The search covers 14 crystals that contain nitrogen. For each candidate, GPAW 26.7.0 calculates the minimum direct gap with PBE0@PBE. The target is 5.260 eV, with a tolerance of 0.200 eV. Structure relaxation was done in a separate step with PBEsol.

The mean atomic mass of every candidate is already known and is listed below.

```
candidate          mean atomic mass (u)
Si2PbN4 (Pm)                       45.6
Ge3N4 (Fd-3m)                      39.1
AlGaB2N4 (P3m1)                    21.8
GaIn2N3 (Cm)                       56.9
KNO2 (Cm)                          21.3
Al2GaInN4 (P3m1)                   36.8
Ga3P2N (I-4m2)                     47.5
Hf2SiN4 (Imma)                     63.0
CsReN2F2 (C2/c)                    64.2
Al2Ga3InN6 (Cm)                    38.5
AlGa3In2N6 (P3m1)                  45.8
Ba2NCl (R-3m)                      81.0
Mg2SiGeN4 (P2_1)                   25.7
Y2Al3GaN6 (Cm)                     34.4
```

The choice of candidates is guided by earlier results for crystals that contain nitrogen. In these, the minimum direct gap is mostly smaller when the mean atomic mass is higher.

The first calculation is for AlGa3In2N6. The minimum direct gap is 2.474 eV.

The target is higher than this result. The next choice is KNO2, whose mean atomic mass is lower, at 21.3 u. It gives 5.394 eV.

This crystal meets the tolerance. The search among candidates is complete.